**Locating a crystal of required density among crystals of two elements**

Among 14 crystals of two elements we look for a crystal whose density is 10.269 g/cm³ to within 0.200 g/cm³. Each candidate is calculated separately with MACE-MPA-0, using MACE 0.3.16.

The mean atomic mass of each candidate is already known and listed below.

```
candidate   structure  mean atomic mass (u)
Cd3Pd      Cu3Au type                110.91
GeAs           P4/mmm                 73.78
Ta2O5            Cmmm                 63.13
PtRu5           P-3m1                116.74
Ge7Sn           P-43m                 78.39
Ni5Ge3           Cmmm                 63.92
PdBi        rock salt                157.70
AlNi5            C2/m                 53.41
Mn7Co            Cmmm                 55.44
Pd2Ge        P6_3/mmc                 95.16
CoGe            P-3m1                 65.78
Co6Pd            C2/m                 65.72
Ge3As4           P31c                 73.94
WAs2           I4/mmm                111.23
```

For crystals of two elements, earlier results indicate that a higher mean atomic mass mostly goes with a higher density. The search uses this relation. The first candidate is Mn7Co. Its density comes out as 8.272 g/cm³. A candidate with a higher mean atomic mass should bring the value up. The next one is Ge7Sn, whose mean atomic mass is 78.39 u, and it gives 5.274 g/cm³. The result for Ge7Sn does not follow the rule of thumb, since it is further from the target. The mean atomic mass is only part of the picture, and the search goes on. Since the value falls short of the target, we turn to a crystal with a higher mean atomic mass, PdBi (157.70 u). Its result is 11.192 g/cm³. The last value is too high. Choosing a lower mean atomic mass leads to PtRu5, with a mean atomic mass of 116.74 u, which gives 13.560 g/cm³. The rule of thumb fails for PtRu5, whose result moved away from the target. The mean atomic mass is a guide, not a complete description, and further candidates are needed. Since the value exceeds the target, we turn to a crystal with a lower mean atomic mass, Pd2Ge (95.16 u). Its result is 10.277 g/cm³. Its result lies within the tolerance, so this is the crystal that was looked for.